Which of 10 crystals that contain barium attains a formation energy of -2.573 eV/atom, within a tolerance of 0.090 eV/atom? Candidates are calculated in turn, at the PW91 level in GPAW. The table below lists the volume per atom of each candidate, taken from calculations carried out previously.

| candidate | volume per atom (Å³) |
|---|---|
| BaSrF4 (P4/mmm) | 18.503 |
| BaS (rock salt) | 33.320 |
| BaCaSn2O6 (Fm-3m) | 13.904 |
| BaZn2Ga2 (P4/nmm) | 22.643 |
| Ba2SrO3 (P-3m1) | 20.352 |
| BaMgS2 (R-3m) | 24.914 |
| BaSe (rock salt) | 36.949 |
| BaSrF4 (R-3m) | 18.523 |
| BaTe (rock salt) | 44.034 |
| Ba2InAgO4 (P4/mmm) | 19.096 |

In earlier results for crystals that contain barium, the volumes per atom and formation energies have mostly risen together, a larger volume per atom usually meaning a higher formation energy. The selection follows this pattern.

The calculation for BaMgS2, the first candidate, yields -1.681 eV/atom. Being too high, the result points towards a smaller volume per atom. The choice falls on BaSrF4 (P4/mmm) (18.503 Å³), which gives -3.918 eV/atom. Joining the last two results by a straight line suggests a volume per atom near 22.358 Å³. Among those left, BaZn2Ga2 (22.643 Å³) is the nearest and gives -0.342 eV/atom. A straight line through the last two results puts the target at a volume per atom of about 20.060 Å³. Of the remaining candidates, Ba2SrO3 comes nearest (20.352 Å³), and it gives -2.587 eV/atom. As the value lies within the tolerance of the target, this crystal is the one sought, found after four runs.